### Search for the pressure that gives Ca2OF2 (Cmmm) the wanted mean nearest-neighbour distance

The aim is to find the pressure at which Ca2OF2 (Cmmm) has a mean nearest-neighbour distance of 2.303 Å (within 0.001 Å), using r2SCAN calculations carried out with VASP 6.6.1. At 0, 1.5, 3 and 4.5 GPa, and at no other setting, runs could be performed.

Starting at 3 GPa, the calculation yields 2.286 Å.

Given that pressure usually brings the atoms closer together, and that the value so far is too low, the next setting is 0 GPa. It gives 2.303 Å. This lies within the tolerance, so the search ends here.